The strain along [100] under uniaxial stress at which Si5Sn3 (C2/c) attains a chosen volume per atom

Here the question is at which strain along [100] under uniaxial stress the volume per atom of Si5Sn3 (C2/c) comes to 25.42 Å³ (within 0.02 Å³). Calculations with GFN1-xTB in tblite provide the answer. Runs are available at -3.6, -2.4, -1.2 and 0 % and at no other settings.

Our first calculation was done at -2.4 %. It yields 25.29 Å³. The value so far is too low. Since stretching a crystal usually gives it more volume, the next run moved to 0 %, which gave 25.53 Å³. From a straight line through the last pair of results, the target should be reached near -1.1 %. The nearest setting available to us is -1.2 %, and it yields 25.41 Å³. This meets the target of 25.42 Å³ within the tolerance, which concludes the search.